Using PBEsol in Quantum ESPRESSO, we look for the biaxial strain in the (001) plane that gives BAs (zinc blende) a mean nearest-neighbour distance of 2.0832 Å, within 0.0020 Å. Only a discrete set of settings can be examined here, namely -2.4, -1.2, 0, +1.2 and +2.4 %.

We begin at 0 % and obtain 2.0700 Å.

It helps here to recall that stretching a crystal usually moves its atoms apart. The value obtained so far is too low, so the next run uses +1.2 %, on the side this indicates, and yields 2.0823 Å.

That is within the tolerance, and the search stops here.